Finding the biaxial strain in the plane normal to [001] that gives CsSnI3 (cubic perovskite) a chosen volume per atom

In this search, the setting that changes is the biaxial strain in the plane normal to [001], and the goal is a volume per atom of 49.34 Å³ for CsSnI3 (cubic perovskite), within 0.10 Å³. All runs use PBE in the unnamed plane-wave code. Only the following settings can be computed: -3, -2.4, -1.8, -1.2, -0.6 and 0 %.

Starting at -1.2 %, the calculation returns 48.47 Å³. The value so far is too low. Since stretching a crystal usually gives it more volume, the next setting to try is 0 %, on the side this points to. It gives 49.33 Å³. With this, the target of 49.34 Å³ is met within the tolerance, and no further runs are needed.